**Minimum direct gap across crystals of space group P-4m2 and choice of a crystal with the wanted value**

Here the question is which of 14 crystals of space group P-4m2 reaches a minimum direct gap of 0.758 eV within 0.100 eV, answered by calculating one candidate at a time with PBEsol in VASP 6.6.1.

The mean nearest-neighbour distance of each candidate, known from earlier calculations, is listed in the following table.

| candidate | mean nearest-neighbour distance (Å) |
|---|---|
| Zn3CdTe4 | 2.655 |
| Zr3TiO8 | 2.031 |
| Cs2Pb2Br3Cl3 | 3.086 |
| ScAlGa2N4 | 1.955 |
| CaCdO2 | 2.213 |
| InAlSb2 | 2.717 |
| AlGa7N8 | 1.937 |
| MgZn2Te3 | 2.671 |
| TaAlO4 | 1.910 |
| CaScGaC2 | 2.365 |
| Al4Sb3P | 2.573 |
| KInSe2 | 2.743 |
| ZrHf3O8 | 2.062 |
| MgCd3S4 | 2.496 |

In earlier results for crystals of space group P-4m2, a larger mean nearest-neighbour distance usually came with a smaller minimum direct gap. Candidates were selected with this in mind. The search opens with Zr3TiO8, whose minimum direct gap comes out at 2.313 eV. The value lies above the target. The search therefore moves to Al4Sb3P, whose mean nearest-neighbour distance of 2.573 Å is larger, and obtains 0.721 eV. Because this result lies within the tolerance, this crystal is the one sought, identified after two runs.